To find where the volume per atom of Ba2CdGeO5 (Pmm2) comes to 15.05 Å³, within 0.09 Å³, we vary the pressure and calculate each setting with r2SCAN in VASP 6.6.1. Only the settings 0, 3, 6 and 12 GPa are available for calculation.

The search opens at 0 GPa with a result of 16.87 Å³.

So far the result is too high, and physics points the way: pressure lowers the volume per atom. The search therefore tries 3 GPa and obtains 16.29 Å³.

A linear estimate places the target around 9.4 GPa. We take the nearest setting, 12 GPa, and obtain 15.03 Å³.

This one is within the tolerance, and the search finishes.